We searched for the biaxial strain in the (001) plane that brought the strain normal to the plane of Ti4CoNi3Si4 (Pm) to 1.017 %, within 0.200 %, using MACE-MPA-0 calculations in MACE. Calculations were possible only at -2, -1, +1 and +2 %, so the search was restricted to these settings.

The first run, at -2 %, gave 1.925 %. Because a crystal that is stretched in a plane usually gets thinner across it, a value that was too high pointed towards -1 %. The run at -1 % gave 0.950 %. This was close enough to the target, and we stopped the search at that point.